Calculations with PBEsol in VASP, one candidate at a time, are used to find which of 12 crystals that contain lanthanum has a formation energy of -2.783 eV/atom, allowing 0.100 eV/atom. Earlier calculations already provide the volume per atom of each candidate, listed in the table below.

| candidate | structure | volume per atom (Å³) |
|---|---|---|
| LaYAl2O6 | I-42m | 10.4 |
| LaLuMgSe4 | I4mm | 24.7 |
| La2TiPbO6 | P4/mmm | 14.1 |
| La4AsP3 | Pm-3m | 27.1 |
| La2CdSiO6 | P4/mmm | 12.5 |
| LaNi2P2 | I4/mmm | 14.9 |
| SrLaFe2O6 | P4/mmm | 11.0 |
| La2TiInO6 | R-3 | 13.0 |
| LaBC | I4mm | 17.9 |
| SrLa | Cmmm | 41.4 |
| La2FeO4 | Fmmm | 13.4 |
| LaTaO4 | Cmmm | 14.6 |

For crystals that contain lanthanum, previous calculations show that those with a larger volume per atom usually also have a higher formation energy, and the search makes use of this trend. To start with, LaLuMgSe4 is calculated and gives -1.398 eV/atom. Since the value is above the target, the search moves to a crystal with a smaller volume per atom, namely La2TiPbO6 (14.1 Å³), which gives -2.426 eV/atom. A linear estimate places the target at a volume per atom of around 10.4 Å³, so the next candidate is LaYAl2O6, whose volume per atom is 10.4 Å³. It gives -3.432 eV/atom. A straight line through the last two results puts the target at a volume per atom of about 12.8 Å³. Of the crystals left, La2TiInO6 comes closest with 13.0 Å³, and it gives -2.923 eV/atom. Drawing a straight line through the two latest results suggests a volume per atom of roughly 13.7 Å³. The nearest remaining candidate is La2FeO4, at 13.4 Å³, which yields -2.723 eV/atom. This result is close enough to the target of -2.783 eV/atom, which makes this crystal the one sought.